## Matching a required transverse speed of sound within crystals of space group P6_3/mmc

Candidates are taken from 13 crystals of space group P6_3/mmc and calculated one by one with MACE at the MACE-MPA-0 level, until one has a transverse speed of sound within 0.10 km/s of 5.00 km/s.

Each candidate is listed with its known mean atomic mass.

| candidate | mean atomic mass (u) |
|---|---|
| Cr2AlSi | 40 |
| Li2AgP | 38 |
| C | 12 |
| La2MgPb | 127 |
| Hf3AlC2 | 98 |
| SrInSn | 107 |
| AlInCu2O5 | 39 |
| GdCdHg | 157 |
| Ru3Ge | 94 |
| Si | 28 |
| Nb4Al3C6 | 40 |
| ZrNi2Sn | 82 |
| Ti3AlC2 | 32 |

For crystals of space group P6_3/mmc, earlier results indicate that the transverse speed of sound is mostly lower where the mean atomic mass is higher. Candidates are selected accordingly.

Candidate 1: Cr2AlSi, result 2.94 km/s. Below target. A candidate with a lower mean atomic mass is taken: C, mean atomic mass = 12 u, giving 11.13 km/s. Fitting a straight line to the last two points gives a mean atomic mass of about 33 u. Ti3AlC2, at 32 u, is the nearest match left. It yields 4.95 km/s. The crystal sought has been found, after three runs.